Matching a required maximum atomic spin moment within crystals that contain tin

Among 14 crystals that contain tin, one with a maximum atomic spin moment of 4.14 μB (tolerance 0.20 μB) is sought. The maximum atomic spin moment is calculated candidate by candidate using PBE+U in VASP.

The volume per atom of each candidate, known from earlier calculations, is listed below.

| candidate | structure | volume per atom (Å³) |
|---|---|---|
| GdCr6Sn6 | Cmmm | 19.0 |
| GdPtSn3 | Pm-3m | 23.9 |
| Cr2Sn2O7 | I4_1/amd | 11.8 |
| MnAgSnO4 | Pmc2_1 | 13.2 |
| Li2Mn3SnO8 | Cc | 10.8 |
| MgMnSnO4 | Imma | 12.5 |
| EuAu4Sn2 | I4/mcm | 23.7 |
| La3FeSnO8 | Cmcm | 15.4 |
| GdCo4Ge2Sn4 | Fmm2 | 17.9 |
| Li2Gd3Au7Sn2 | Pnnm | 21.3 |
| MnSn9O20 | C2/m | 12.3 |
| Gd5Zn2Sn | I4/mcm | 27.5 |
| MnTlSnF7 | Cmcm | 15.6 |
| V3Sn2O9 | Cc | 14.8 |

Candidates are picked using a trend seen in earlier results for crystals that contain tin, where a larger volume per atom mostly goes with a larger maximum atomic spin moment.

The search starts with EuAu4Sn2, which gives 6.75 μB. Too high, so MnTlSnF7 is chosen next for its smaller volume per atom of 15.6 Å³. Its result is 4.68 μB. A straight line through the last two results puts the target at a volume per atom of about 13.5 Å³. Of the candidates left, MnAgSnO4 comes nearest (13.2 Å³), and it gives 3.92 μB. The last two results, joined by a straight line, reach the target at a volume per atom of approximately 13.9 Å³. The next candidate is therefore V3Sn2O9 (14.8 Å³), giving 1.05 μB. For V3Sn2O9 the result moves away from the target, which shows that the volume per atom does not decide everything. As the result is too low, the search moves to a larger volume per atom, choosing La3FeSnO8 (15.4 Å³). This gives 4.18 μB. This is the crystal that matches 4.14 μB, so the search finishes here.